The goal is a maximum zone-centre phonon frequency without LO shift of 268.16 cm⁻¹, within 6.00 cm⁻¹. The candidates are 9 crystals of three elements. We compute them one by one using PET-OMat-S in UPET. First, the known values. Earlier calculations give each candidate's mean nearest-neighbour distance, as listed here.

```
candidate	mean nearest-neighbour distance (Å)
Ni3Si2Ge (P2_1/m)	2.36
ScAl5N6 (P3m1)	1.92
LuGa3Te4 (I422)	2.94
NbMnFe4 (P-6m2)	2.47
FeCoPd2 (Pmmm)	2.67
Ga4Sb3As (P-43m)	2.60
LaFe3Sn2 (P6/mmm)	2.76
MgHg4Se5 (I-4m2)	2.68
ScGaP (P-62m)	2.63
```

Earlier results give us a hint for crystals of three elements. Those with a larger mean nearest-neighbour distance mostly have a lower maximum zone-centre phonon frequency without LO shift. We let this guide the choice.

The search begins with ScAl5N6. Its maximum zone-centre phonon frequency without LO shift is 822.46 cm⁻¹. Too high. We move to LaFe3Sn2, whose mean nearest-neighbour distance is larger at 2.76 Å. That gives 257.76 cm⁻¹. A linear estimate from the last two points says the mean nearest-neighbour distance should be about 2.74 Å. The closest remaining candidate is MgHg4Se5, with 2.68 Å. Its result is 271.32 cm⁻¹. That is close enough to the target. This crystal is the one, and it took three runs to find.